At which thickness of a film with (110) faces does the mean nearest-neighbour distance of InN (zinc blende) reach 2.1492 Å, within 0.0010 Å? This is answered with MACE-MPA-0 calculations in MACE. The available settings are limited to 5.3, 7.1, 8.9 and 10.7 Å.

The search begins at 8.9 Å, with a result of 2.1461 Å. The result falls short of the target, but one point does not fix the direction. Second run at 10.7 Å: 2.1487 Å. This is within tolerance. The search ends.